Here we look for a crystal with a defect formation energy of 2.2 eV, within 0.2 eV, among 13 point defects in crystals that contain carbon. One candidate at a time is calculated with PBEsol using Quantum ESPRESSO.

Before we start, let's look at the outward shift of the neighbours of each candidate, as found in earlier calculations.

```
candidate  crystal structure                                            defect  mean outward shift of neighbours (Å)
Ti5C2N3                 C2/m        Ti vacancy (site 1 of 3), cell of 29 atoms                                 0.074
TaNbC2                 P-6m2                      Ta vacancy, cell of 31 atoms                                 0.059
NbSi2C3                 P3m1               Si-on-Nb antisite, cell of 24 atoms                                -0.155
Zr2HfCN2                P3m1                       C vacancy, cell of 23 atoms                                 0.060
V2C                CdI2 type                       C vacancy, cell of 26 atoms                                 0.064
TiNb2AlC2               P3m1        Nb vacancy (site 1 of 4), cell of 47 atoms                                -0.025
TiSiGeC                 P3m1                      Si vacancy, cell of 35 atoms                                 0.030
Si5PbC6                 P3m1  Si-on-C antisite (site 2 of 6), cell of 36 atoms                                 0.273
NbMoCN                  P3m1                       C vacancy, cell of 35 atoms                                 0.015
Ta4C3                    R3m         C vacancy (site 3 of 3), cell of 27 atoms                                 0.020
TaNb3C4                Pm-3m               Nb-on-Ta antisite, cell of 32 atoms                                 0.011
Zr2Hf2CN3              P-3m1                 N-on-C antisite, cell of 32 atoms                                 0.001
Ti2CN                   Amm2         N vacancy (site 3 of 3), cell of 23 atoms                                 0.082
```

Earlier results for point defects in crystals that contain carbon show that those with a larger outward shift of the neighbours mostly have a higher defect formation energy. We can use this to guide the choice. As a first try, the Si-on-C antisite in Si5PbC6 gives 2.8 eV. Because the result is too high, we choose the N vacancy in Ti2CN, whose outward shift of the neighbours of 0.082 Å is smaller. Its result is 3.1 eV. Here the N vacancy in Ti2CN breaks the rule of thumb, since its result lies further from the target. This shows that outward shift of the neighbours is not everything, so we keep searching. Because the result is too high, we choose the Ta vacancy in TaNbC2, whose outward shift of the neighbours of 0.059 Å is smaller. Its result is 4.9 eV. Contrary to expectation, the Ta vacancy in TaNbC2 moved the result away from the target. The outward shift of the neighbours alone does not decide the outcome, and the search goes on. Because the result is too high, we choose the N-on-C antisite in Zr2Hf2CN3, whose outward shift of the neighbours of 0.001 Å is smaller. Its result is -2.3 eV. A straight line through the last two results puts the target at an outward shift of the neighbours of about 0.037 Å. Among the crystals left, the Si vacancy in TiSiGeC comes nearest (0.030 Å), and it gives 2.2 eV. That value is close enough to the target of 2.2 eV, and this crystal is the one the search was after. It took five runs.